Setting the strain along [001] under uniaxial stress for a given band gap of YBi2ClO4 (P4/mmm)

It is to be determined at which strain along [001] under uniaxial stress a band gap of 1.367 eV ± 0.006 eV is obtained for YBi2ClO4 (P4/mmm). revTPSS calculations are run in VASP for this. Runs can be performed at the following settings only: 0, +0.75, +1.5 and +2.25 %.

A starting run at +1.5 % yields 1.448 eV. This lies above the target. To see which way to go, a second run is made at +2.25 %, which gives 1.491 eV. The linear estimate from the last two runs is about +0.09 %. At 0 %, the closest setting available, 1.367 eV is obtained. The target of 1.367 eV is reached within the tolerance. No further settings were tried.